Calculations at the PBEsol level in VASP were used to locate the pressure at which Ge (diamond) attains a linear thermal expansion coefficient at 300 K of 4.48 ×10⁻⁶/K, to within 0.20 ×10⁻⁶/K. Runs can be carried out only at 0, 1.5, 3, 4.5 and 6 GPa, with no intermediate settings.

A first calculation at 0 GPa gives a value of 6.28 ×10⁻⁶/K.

With the first run placed at one end of the range of settings and its result too high, all remaining candidates lie on a single side. Among them, 1.5 GPa comes next, and it gives 5.35 ×10⁻⁶/K.

The linear estimate based on the last two runs is about 2.9 GPa, and the closest setting that can be used, 3 GPa, gives 4.55 ×10⁻⁶/K.

The result lies close enough to 4.48 ×10⁻⁶/K to fall within the tolerance, and no further runs are needed.

The table below lists all of the runs described above, in the order in which they were carried out.

```
pressure (GPa)  linear thermal expansion at 300 K (×10⁻⁶/K)
0                                                      6.28
1.5                                                    5.35
3                                                      4.55
```